Finding the right pressure for a chosen density in TiRuO3 (R3c)

The goal is a density of 6.439 g/cm³ for TiRuO3 (R3c), give or take 0.010 g/cm³. The question is what pressure gets there. We use r2SCAN calculations in VASP to find out. Runs were possible at a fixed set of settings only. These were 0, 2.5, 5 and 10 GPa.

We start at 0 GPa. The result is 6.367 g/cm³. The current value is too low. Here the physics helps, since pressure raises the density. The next setting is therefore 5 GPa. It gives 6.499 g/cm³. Fitting a straight line to the last two runs gives about 2.7 GPa. So the next run is at 2.5 GPa. It gives 6.434 g/cm³. This is close enough to the target of 6.439 g/cm³. The search stops after three runs.